## The mean nearest-neighbour distance of WMoSeS3 (Cm) as a function of biaxial strain in the (100) plane

Goal: a mean nearest-neighbour distance of 2.4169 Å for WMoSeS3 (Cm), within 0.0009 Å, by choice of biaxial strain in the (100) plane. The runs are done with PBE+D3(BJ) in VASP. Only the settings -3, -2, -1 and 0 % are available for runs.

We start at 0 % and obtain 2.4231 Å. So far the result is too high. We know that stretching a crystal usually moves its atoms apart. This points to -2 % as the next setting, which gives 2.4113 Å.

The last two runs define a line that meets the target near -1.1 %. Running at -1 %, the nearest setting, gives 2.4171 Å. The value is close enough to the target, so the search ends after three runs.